## Finding the strain along [001] under uniaxial stress that gives SiGeO4 (I4_1md) the mean nearest-neighbour distance I want

To find the strain along [001] under uniaxial stress at which SiGeO4 (I4_1md) has a mean nearest-neighbour distance of 1.800 Å (within 0.001 Å), I ran a series of PBEsol+D3(BJ) calculations with GPAW. The choice is restricted to -2, -1, 0, +1 and +2 %, since those are the only settings at which runs can be made.

A first calculation at +2 % comes out at 1.804 Å. At this point the result is too high. We know that stretching a crystal usually moves its atoms apart, so the search moves to +1 %, and that run gives 1.798 Å. The search ends without a match. Between +1 % and +2 %, two adjacent settings, the result passes through 1.800 Å, but neither falls within the tolerance. The nearer of the two is +1 %, giving 1.798 Å, and a linear estimate places the target near +1.3 %.